**Search over the pressure for a target lattice parameter b of GaCu6Sb (Pmm2)**

To locate the pressure giving a lattice parameter b of 5.36 Å (within 0.01 Å) for GaCu6Sb (Pmm2), a series of PBEsol calculations was run in VASP 6.6.1. The grid of settings comprised 0, 5, 10 and 15 GPa only.

The search began at 0 GPa, where the value was 5.44 Å. The result was too high. It is known that pressure usually shortens the lattice parameters. The search therefore moved to 5 GPa, and this run gave 5.36 Å. The result met the target of 5.36 Å within the tolerance, so no further runs were made.